It was to be determined at which pressure the lattice parameter c of Ru (hcp) comes to 4.2553 Å within 0.0020 Å. Calculations were performed with the unnamed plane-wave code at the r2SCAN level. No runs can be carried out except at 0, 2.5, 5, 7.5 and 10 GPa.

A first calculation was made at 7.5 GPa, yielding 4.2377 Å. A value that is too low has been obtained up to this point. Since pressure usually shortens the lattice parameters, the setting 5 GPa is selected next, and the result is 4.2465 Å. A linear estimate from the two most recent runs gives about 2.5 GPa. Since 2.5 GPa is the nearest available setting, it was used. The result was 4.2555 Å. With 4.2555 Å at 2.5 GPa, the target of 4.2553 Å is met. The search required three runs.